This brief seeks the pressure that brings the change in volume per atom of PdPtSiGe (Pm) to -4.475 % within 0.200 %, using PBE in the unnamed code. Runs can be performed only at 2.5, 5, 7.5 and 10 GPa.

The first run, at 10 GPa, gives -5.809 %. The search began at one end of the range, where the value came out too low. Moving to the only side left, 5 GPa gives -3.176 %. From the last two runs, a linear estimate places the target at roughly 7.5 GPa. The run at 7.5 GPa, the nearest setting, yields -4.548 %. With -4.548 % at 7.5 GPa, the target of -4.475 % is reached after three runs.

Each run mentioned above appears in the following table, earliest first.

| pressure (GPa) | change in volume (%) |
|---|---|
| 10 | -5.809 |
| 5 | -3.176 |
| 7.5 | -4.548 |